# Pressure as a means of setting the lattice parameter c of LiBiO3 (R-3c)

This page records a search for the pressure that brings the lattice parameter c of LiBiO3 (R-3c) to 14.105 Å (tolerance 0.020 Å), using PBEsol as implemented in the unnamed code. The setting may take the values 0, 2.5, 5 and 7.5 GPa and no others.

The value obtained at 0 GPa, the starting point, is 14.221 Å.

The result up to this point is too high. Given that pressure usually shortens the lattice parameters, the setting 2.5 GPa is taken next, and it gives 14.100 Å.

This result is close enough to the target, within the stated tolerance, and the search ends at this point.